Searching crystals that contain tungsten for a target volume per atom

We look for a crystal with a volume per atom of 21.619 Å³, allowing 0.400 Å³, among 10 crystals that contain tungsten. One candidate at a time is calculated with rVV10 in the unnamed code. For all candidates the mean atomic mass is known beforehand. The table below gives it.

\begin{tabular}{lr}
\hline
candidate & mean atomic mass (u) \\
\hline
NbW2MoS8 (P-6m2) & 67.75 \\
Ta2W2TeSe4S3 (P3m1) & 105.77 \\
WMo3O12 (Pm) & 41.48 \\
NbWSe2S2 (Pm) & 83.13 \\
TaWSe3S (P3m1) & 105.63 \\
HfWTe2Se2 (P3m1) & 129.25 \\
ReW3TeS7 (P3m1) & 90.81 \\
WMoO6 (Pmc2\_1) & 46.97 \\
TaW3Se2S6 (P3m1) & 90.23 \\
Ta2W2Te3Se2S3 (P3m1) & 113.88 \\
\hline
\end{tabular}

Within crystals that contain tungsten, the volume per atom has mostly been larger where the mean atomic mass is higher, according to earlier results. This rule, limited to crystals that contain tungsten, steers the choice of candidates.

1. For Ta2W2Te3Se2S3, the first candidate, the calculated volume per atom is 22.865 Å³.
2. Because this is too high, we try TaWSe3S, which has a lower mean atomic mass (105.63 u), and obtain 21.284 Å³.

The search ends with this crystal, after two runs.